This search looks through 11 crystals of the NiAs type for a Fermi velocity of 4.381 ×10⁵ m/s, within 0.200 ×10⁵ m/s. I ran WC calculations in FLEUR MaX-R8.1 for one candidate after another. Before these calculations, I relaxed all structures with PBEsol.

The table below lists the mean atomic mass of each candidate, which was already known.

| candidate | mean atomic mass (u) |
|---|---|
| HfN | 96.2 |
| PtGe | 133.9 |
| FeAs | 65.4 |
| NiSe | 68.8 |
| WN | 98.9 |
| PtPb | 201.1 |
| LaI | 132.9 |
| CoAs | 66.9 |
| TiAs | 61.4 |
| PtSn | 156.9 |
| PdTe | 117.0 |

I guide the choice by a trend seen in earlier results for crystals of the NiAs type: those with a higher mean atomic mass mostly have a higher Fermi velocity. I began with PdTe, whose Fermi velocity I calculated as 5.885 ×10⁵ m/s. The result is above the target. Next came WN, with a lower mean atomic mass of 98.9 u, which gave 8.172 ×10⁵ m/s. For WN the value moved the wrong way, so the mean atomic mass is only a rough guide. The search continued. Since the value exceeds the target, I took TiAs, whose mean atomic mass is lower at 61.4 u. The result was 2.699 ×10⁵ m/s. Linear estimate: mean atomic mass of about 72.9 u. Nearest remaining candidate: NiSe, 68.8 u. Result: 4.257 ×10⁵ m/s. That matches the target of 4.381 ×10⁵ m/s within the tolerance, so this is the crystal I was after.